We want to find the pressure at which NiSi (Pnma) has a lattice parameter a of 5.071 Å, allowing a tolerance of 0.004 Å. The calculations use SevenNet-l3i5 in SevenNet. We were able to run the calculations at 0, 3, 6 and 12 GPa, and at no other settings.

The initial setting is 0 GPa, and it gives 5.111 Å.

Because pressure usually shortens the lattice parameters, a result that is too high tells us which side of the range to try next. We therefore choose 6 GPa and obtain 5.068 Å.

This is within the tolerance of the target, so the search ends here.

Between the runs, the interpolated setting for exactly 5.071 Å is about 5.58 GPa.